Adjusting biaxial strain in the (0001) plane to reach a chosen volume per atom in AlIn2Sb2As (P3m1)

Using VASP with PBEsol, the search determines the biaxial strain in the (0001) plane at which the volume per atom of AlIn2Sb2As (P3m1) equals 30.91 Å³, within a tolerance of 0.07 Å³. Calculations are limited to a fixed set of settings, namely -1.6, -0.8, 0, +0.8 and +1.6 %.

At +1.6 %, the starting point, the result is 31.25 Å³.

It is known that stretching a crystal usually gives it more volume. With the value so far too high, the workflow continues on the side this indicates and calculates +0.8 %, which yields 30.91 Å³.

This meets the target within the allowed tolerance, and the search ends with two runs in total.